**Worked example: the biaxial strain in the (001) plane at which In5Sb2P3 (Cm) reaches a given volume per atom**

Worked exercise: using PBEsol in VASP, determine the biaxial strain in the (001) plane for which the volume per atom of In5Sb2P3 (Cm) equals 29.113 Å³ to within 0.050 Å³. It should be borne in mind that the computations are limited to 0, +1.2, +2.4 and +3.6 %.

The opening run is made at 0 %, and it returns 28.777 Å³. Our value is too low at this stage. Since stretching a crystal usually gives it more volume, the next setting to try is +1.2 %, and it gives 29.141 Å³. This meets the target of 29.113 Å³ within the tolerance, and the search ends after two runs.